### Selection by minimum direct gap within a set of crystals that contain magnesium

The goal is to find, among 8 crystals that contain magnesium, a crystal with a minimum direct gap of 1.48 eV. A deviation of 0.09 eV is accepted. The minimum direct gap of each candidate is computed separately with WC in FLEUR. The geometries used here come from an earlier relaxation with PBE+D3(BJ). Below, the candidates are listed with their known mean atomic mass.

| candidate | structure | mean atomic mass (u) |
|---|---|---|
| MgI2 | CdI2 type | 92.70 |
| MgHgI4 | P2_1/m | 122.08 |
| MgCl2 | CdI2 type | 31.74 |
| MgZnCl4 | C2/m | 38.58 |
| MgBr2 | CdI2 type | 61.37 |
| MgIBr | P3m1 | 77.04 |
| Mg2ZnCl6 | C2/m | 36.30 |
| MgF2 | CdI2 type | 20.77 |

Earlier results indicate a rule for crystals that contain magnesium. Those with a higher mean atomic mass mostly show a smaller minimum direct gap. The search relies on this rule.

1. The first candidate is MgF2. Its minimum direct gap comes out as 6.77 eV.
2. This is too high. A crystal with a higher mean atomic mass is next: MgI2, with 92.70 u. It gives 3.65 eV.
3. Too high, so we move to a higher mean atomic mass. The candidate is MgHgI4, at 122.08 u. The calculation yields 1.51 eV.

This matches the target of 1.48 eV within the tolerance. It is the crystal that was sought.